Mean nearest-neighbour distance of Ga2Ni3Sb2 (C2/m) as a function of strain along [100] under uniaxial stress

The question is this. At what strain along [100] under uniaxial stress does the mean nearest-neighbour distance of Ga2Ni3Sb2 (C2/m) reach 2.4354 Å, within 0.0010 Å? We answer it with PBE calculations in VASP. Bear in mind that the runs are limited to -1.5, 0, +1.5 and +3 %.

A first calculation at 0 % gives 2.4419 Å.

The current value is too high. It is known that stretching a crystal usually moves its atoms apart. This points towards −1.5 %, which gives 2.4359 Å.

That lies within the tolerance. The search is complete after two runs.